**Selection from crystals that contain titanium on the basis of density of states near the Fermi level**

Which of 8 crystals that contain titanium has a density of states near the Fermi level of 0.878 states/eV per atom, within 0.040 states/eV per atom, was determined by calculating the density of states near the Fermi level of the candidates one by one with PBE in GPAW.

Values of the mean nearest-neighbour distance are available from earlier calculations for all candidates and are collected in the following table.

| candidate | mean nearest-neighbour distance (Å) |
|---|---|
| Ti2AlGa (P4/mmm) | 2.8141 |
| TiAlAs (Fdd2) | 2.6480 |
| Ti3Co3Si2Ge (P-62m) | 2.4208 |
| TiNb (R-3m) | 2.9385 |
| TiNb7 (P2/m) | 2.8201 |
| TiAg (CsCl type) | 2.8413 |
| TiMo (CsCl type) | 2.7412 |
| TiCr2Si6 (C222) | 2.4765 |

Among crystals that contain titanium, a larger mean nearest-neighbour distance has been found in earlier results to go mostly with a higher density of states near the Fermi level, and the selection was guided accordingly. Initially, TiAlAs was calculated, and its density of states near the Fermi level was found to be 0.357 states/eV per atom. A crystal with a larger mean nearest-neighbour distance was required, since the result was too low. For Ti2AlGa, with 2.8141 Å, the calculation yielded 0.812 states/eV per atom. Fitting a straight line to the last two results pointed to a mean nearest-neighbour distance of about 2.8382 Å. Next was TiAg, with 2.8413 Å, the nearest available. Result: 0.898 states/eV per atom. Since this result lies within the tolerance, the search was concluded with this crystal.